This search examines 11 crystals of space group I4/mmm for a formation energy of −0.433 eV/atom, with a tolerance of 0.080 eV/atom. Each candidate is calculated individually with PBEsol, using GPAW. The candidates and their mean nearest-neighbour distance, as known from earlier calculations, are given in the table below.

```
candidate   mean nearest-neighbour distance (Å)
TlCu2S2                                  2.5131
LuOs2Si2                                 2.5262
Al3Mo                                    2.6752
MnCo2Ni4Pt                               2.5093
Zr2TaC3                                  2.2505
KCuO                                     2.1107
Na2MnF4                                  2.0894
Ge3Te2Se                                 2.8381
InHg3                                    3.0700
Mn3Al                                    2.5312
V2O5                                     1.7790
```

In earlier results for crystals of space group I4/mmm, the crystals with a larger mean nearest-neighbour distance mostly also have a higher formation energy. The search makes use of this.

Starting with V2O5, one obtains a formation energy of −2.063 eV/atom. This is too low, so a crystal with a larger mean nearest-neighbour distance is taken next. The choice is MnCo2Ni4Pt, with a mean nearest-neighbour distance of 2.5093 Å, and it gives −0.016 eV/atom. According to a linear estimate based on the last two results, the target corresponds to a mean nearest-neighbour distance of about 2.3605 Å. Zr2TaC3, at 2.2505 Å, is the closest candidate remaining and gives −0.874 eV/atom. On the basis of the results so far and the rule that guided the search, the wanted crystal should have a mean nearest-neighbour distance between 2.2505 Å and 2.5093 Å. None of the remaining untried candidates lies in that range, so the search ends here without a match. The closest result was that of MnCo2Ni4Pt, with −0.016 eV/atom.